Using GPAW with PBE, we calculate the substitution energy of one candidate at a time until one of the 11 gallium-doped crystals comes within 0.07 eV of 2.64 eV. Before starting, it helps to look at what is already known. The change in volume per atom of each candidate has been calculated before and is given below.

| candidate | crystal structure | defect | change in volume (%) |
|---|---|---|---|
| Si11Ge | C2 | Ga-doped, cell of 36 atoms | 0.56 |
| Si4Ge3Sn | Cm | Ga-doped, cell of 32 atoms | -1.36 |
| GeSiC2 | R3m | Ga-doped, cell of 28 atoms | 1.07 |
| Cu2ZnSnS4 | I-4 | Ga-doped, cell of 32 atoms | -1.59 |
| Li | hcp | Ga-doped, cell of 36 atoms | -2.97 |
| SiGe5 | R3 | Ga-doped, cell of 24 atoms | 0.54 |
| Cu2HgSiSe4 | I-4 | Ga-doped, cell of 32 atoms | 0.56 |
| Cr3Si | Pm-3n | Ga-doped, cell of 32 atoms | 0.66 |
| Al | fcc | Ga-doped, cell of 27 atoms | 0.45 |
| SiC | zinc blende | Ga-doped, cell of 32 atoms | 1.45 |
| WMoSi4 | P2 | Ga-doped, cell of 36 atoms | 0.58 |

For gallium-doped crystals, earlier results give a useful rule: the change in volume per atom and the substitution energy mostly rise together, so a larger change in volume per atom points to a higher substitution energy. We let this guide the search.

Our first calculation is for Ga-doped WMoSi4, with a result of 0.13 eV.

To bring the result up, we pick a crystal with a larger change in volume per atom, namely Ga-doped SiC at 1.45 %. The calculation gives 2.61 eV.

So this crystal fits the target within the tolerance, and we stop here.